Finding a suitable volume per atom among crystals that contain sulfur

The task is to find which of 8 crystals that contain sulfur has a volume per atom of 20.92 Å³, within 0.20 Å³. We shall calculate the volume per atom with SevenNet-l3i5+D3(BJ) in SevenNet, taking one candidate after another.

For every candidate we already know the mean atomic mass, as shown in the following table.

\begin{tabular}{lr}
\hline
candidate & mean atomic mass (u) \\
\hline
ZrHf3S8 (P2/m) & 74 \\
Zn2SeS (Pmc2\_1) & 60 \\
Be4S3O (P-43m) & 19 \\
Mo4Se3S5 (Pm) & 65 \\
GaIn3Se3S (Cm) & 85 \\
AgCSN (P2\_1/m) & 41 \\
BiSb3S6 (R3m) & 77 \\
Hf3TiS8 (P2/m) & 70 \\
\hline
\end{tabular}

In earlier results for crystals that contain sulfur, the mean atomic mass and the volume per atom mostly rise together, with a higher mean atomic mass going with a larger volume per atom. This tells us which candidate to pick.

The search starts with ZrHf3S8, for which we obtain 21.75 Å³. Since the value is too high, we look for a lower mean atomic mass. Hf3TiS8 has 70 u, and its result is 20.80 Å³. This is close enough, so this crystal is our answer after two runs.